For Sn4TeS7 (P3m1), we look for the biaxial strain in the (0001) plane at which the minimum direct gap comes to 1.916 eV, allowing a deviation of 0.010 eV. Each run uses HISS in the unnamed plane-wave code. These values were computed on structures relaxed beforehand with r2SCAN+D3(BJ). Calculations are available only at the following settings: -1.5, 0, +1.5 and +3 %.

A first calculation at 0 % returns 1.771 eV.

So far the value is below the target. A second point at +3 % gives 1.920 eV.

Since this result is within the tolerance of the target, no further run is needed.